Here the question is which of 10 lead-doped crystals reaches a substitution energy of 2.381 eV, within 0.300 eV. The candidates are calculated with r2SCAN+rVV10 in the unnamed code, one at a time. Earlier calculations already give the distance to the site's neighbours of each candidate, as listed in the table below.

<table>
<tr><th>candidate</th><th>crystal structure</th><th>defect</th><th>mean distance to neighbours (Å)</th></tr>
<tr><td>LaBiTeO2</td><td>I4mm</td><td>Pb-doped, cell of 25 atoms</td><td>2.5036</td></tr>
<tr><td>As2Te3</td><td>C2/m</td><td>Pb-doped, cell of 30 atoms</td><td>3.1126</td></tr>
<tr><td>VO2</td><td>P4_2/mnm</td><td>Pb-doped, cell of 24 atoms</td><td>2.1470</td></tr>
<tr><td>MnAl12</td><td>Im-3</td><td>Pb-doped, cell of 26 atoms</td><td>2.9010</td></tr>
<tr><td>ScTaO4</td><td>P2/c</td><td>Pb-doped, cell of 24 atoms</td><td>2.2805</td></tr>
<tr><td>Ga2S3</td><td>Cc</td><td>Pb-doped, cell of 30 atoms</td><td>2.6780</td></tr>
<tr><td>AgInTe2</td><td>I-42d</td><td>Pb-doped, cell of 32 atoms</td><td>2.9900</td></tr>
<tr><td>Ag6Au7</td><td>R-3m</td><td>Pb-doped, cell of 52 atoms</td><td>3.2718</td></tr>
<tr><td>Y2O3</td><td>Ia-3</td><td>Pb-doped, cell of 40 atoms</td><td>2.3642</td></tr>
<tr><td>ZnS</td><td>zinc blende</td><td>Pb-doped, cell of 32 atoms</td><td>2.7487</td></tr>
</table>

Since earlier results for lead-doped crystals show that a larger distance to the site's neighbours mostly goes with a lower substitution energy, we can use the distance to the site's neighbours to guide the choice. First we calculate Pb-doped Ag6Au7 and obtain −0.005 eV. Below the target: a smaller distance to the site's neighbours is needed, and Pb-doped AgInTe2, at 2.9900 Å, gives 1.037 eV. Joining the last two results with a straight line points to a distance to the site's neighbours near 2.6265 Å. The closest remaining candidate is Pb-doped Ga2S3, at 2.6780 Å, which yields 2.233 eV. This crystal therefore meets the target, and the search stops after three runs.